At which strain along [100] under uniaxial stress does the band gap of Si5Sn3 (Cmm2) come to 0.34 eV, to within 0.01 eV? Calculations with HSE06 in VASP are used to find out. All calculations used geometries relaxed beforehand with PBEsol. Settings other than -2, -1, 0, +1 and +2 % cannot be run.

At +2 %, the calculated value is 0.41 eV.

Run 1 was made at an extreme setting. Its result exceeds the target, which leaves the settings on one side as the only candidates. 0 % follows and yields 0.34 eV. The result is within the tolerance, so no further runs are needed. Total: two runs.